**Finding a specified elastic constant C11 among crystals of space group I-4m2 that contain sulfur**

Aim of this experiment: find, among 12 crystals of space group I-4m2 that contain sulfur, one with an elastic constant C11 of 75 GPa (tolerance 2 GPa). Method: PBE in VASP 6.6.1, one candidate after the other.

The table below lists the volume per atom of each candidate, known from earlier calculations.

```json
[
  {"candidate": "RbMg2AsS", "volume per atom (Å³)": 31.1},
  {"candidate": "Mg3Se2S", "volume per atom (Å³)": 25.5},
  {"candidate": "Mg3Te2S", "volume per atom (Å³)": 30.1},
  {"candidate": "Zn5Te2SeS2", "volume per atom (Å³)": 24.4},
  {"candidate": "MgCd4TeS4", "volume per atom (Å³)": 27.2},
  {"candidate": "Cd5Te2SeS2", "volume per atom (Å³)": 30.6},
  {"candidate": "Cd5Te2S3", "volume per atom (Å³)": 29.8},
  {"candidate": "Cd3Se2S", "volume per atom (Å³)": 28.5},
  {"candidate": "Zn5TeSe2S2", "volume per atom (Å³)": 23.3},
  {"candidate": "Cd2HgSe2S", "volume per atom (Å³)": 28.9},
  {"candidate": "Zn4CdS5", "volume per atom (Å³)": 21.3},
  {"candidate": "Cd3Te2S", "volume per atom (Å³)": 32.6}
]
```

For crystals of space group I-4m2 that contain sulfur, earlier results indicate that the elastic constant C11 is mostly lower when the volume per atom is larger. The next candidate is chosen with this in mind.

1. For Cd5Te2S3, the first candidate, the elastic constant C11 is 72 GPa.
2. Since we are below the target, we move to a smaller volume per atom. Cd2HgSe2S, at 28.9 Å³, gives 72 GPa.
3. Too low. The next candidate should have a smaller volume per atom, so we take Cd3Se2S, whose volume per atom is 28.5 Å³. Result: 74 GPa.

Hence this crystal is the one we set out to find, and the search ends.